## Finding the pressure that gives LiF (rock salt) a chosen maximum zone-centre phonon frequency without LO shift

At which pressure does the maximum zone-centre phonon frequency without LO shift of LiF (rock salt) come to 369 cm⁻¹, within 3 cm⁻¹? We answer this with PBEsol calculations in ABINIT 10.8.3. The available settings are 0, 1.5, 3, 4.5 and 6 GPa. No others can be used.

The first run is at 0 GPa. It gives 310 cm⁻¹. An extreme setting was tried first. The value there is too low. Only one direction is left open. Setting 3 GPa is run next. It yields 340 cm⁻¹. The linear estimate from the last two runs is about 5.9 GPa. We run the nearest setting, 6 GPa. The result is 369 cm⁻¹. This matches the target of 369 cm⁻¹ within the tolerance. The search ends after three runs.